Sought here is the isotropic strain that gives Hf (hcp) a volume per atom of 23.09 Å³ within 0.10 Å³. The values come from r2SCAN in the unnamed plane-wave code. At settings other than 0, +0.5, +1, +1.5, +2, +2.5 and +3 %, no runs can be done.

At 0 %, the first run gives 22.36 Å³. Next is +0.5 %, chosen because a stretched lattice has more volume per atom and the value so far is too low. It gives 22.70 Å³.

Following a straight line through the last two runs leads to about +1.07 %. At +1 %, nearest to that, the result is 23.04 Å³. The target of 23.09 Å³ is met within the tolerance, and the search is complete after three runs.